Target maximum zone-centre phonon frequency without LO shift for MgZn3O4 (Pmm2): search over pressure

Goal: a maximum zone-centre phonon frequency without LO shift of 670.22 cm⁻¹ for MgZn3O4 (Pmm2), within 6.00 cm⁻¹, by varying the pressure. All runs use PBEsol in VASP. Only the settings 0, 5, 10 and 20 GPa are available for runs.

Run 1 at 5 GPa: 581.15 cm⁻¹. To find the direction from a result that is too low, a second run is made at 20 GPa, giving 670.58 cm⁻¹. This meets the target 670.22 cm⁻¹ within the tolerance. The search ends here, after two runs. Interpolated setting for exactly 670.22 cm⁻¹: about 19.94 GPa.